This search determines which of 8 crystals of space group P-6m2 reaches a volume per atom of 45.63 Å³ within 0.30 Å³. The volume per atom is obtained with PET-OMAD-S+D3(BJ) in UPET, for one candidate per run.

The following table gives the mean atomic mass of every candidate, which is available in advance.

| candidate | mean atomic mass (u) |
|---|---|
| Sr2IBr3 | 90 |
| AlGa3B4P4N4 | 29 |
| AlGa3B4Sb4N4 | 51 |
| MoSeS | 69 |
| W3MoS8 | 75 |
| GeSiC2 | 31 |
| Mg2PCl | 29 |
| AlGa3B4As4N4 | 40 |

Selection rule, valid for crystals of space group P-6m2: a higher mean atomic mass mostly indicates a larger volume per atom, according to earlier results.

1. Starting with Mg2PCl, the calculation yields a volume per atom of 21.59 Å³.
2. Below target. Selecting a higher mean atomic mass: Sr2IBr3, mean atomic mass 90 u, result 45.73 Å³.

The result agrees with the target of 45.63 Å³ within the tolerance. This crystal is therefore the one sought, found after two runs.